## A target ionisation energy among films with (100) faces

The search covers 11 films with (100) faces, looking for an ionisation energy of 5.829 eV give or take 0.200 eV. Each candidate is calculated in turn, with PBEsol in the unnamed plane-wave code.

From earlier calculations, the candidates have the following values of band gap.

| candidate | crystal structure | film | band gap (eV) |
|---|---|---|---|
| CsRbO2(100) | Imm2 | 8.4 Å | 0.988 |
| BeAg2SnS4(100) | I-4 | 5.6 Å | 1.816 |
| BaScIO2(100) | Cmcm | 6.0 Å | 2.220 |
| SrS3(100) | Aea2 | 10.1 Å | 0.953 |
| ThAgPO(100) | P4/nmm | 4.0 Å | 0.161 |
| GaIn2Sb2As(100) | Imm2 | 8.8 Å | 0.749 |
| Sr2ZrHfO6(100) | I4/m | 8.6 Å | 3.675 |
| GeO2(100) | rutile | 13.3 Å | 1.973 |
| SiGe(100) | C2/c | 9.6 Å, H-capped | 1.010 |
| Sr2SO3(100) | – | 10 Å, S at the surface | 1.816 |
| TiO2(100) | Pbcn | 4.5 Å | 3.115 |

Earlier results for films with (100) faces show that those with a larger band gap mostly have a higher ionisation energy. This guides the choice here, though the rule is drawn from films with (100) faces only. BeAg2SnS4(100) is calculated first and gives 5.557 eV. The result falls short. Choosing a larger band gap leads to BaScIO2(100) (2.220 eV), which gives 6.020 eV. Having found the crystal that meets the target, the search stops after two runs.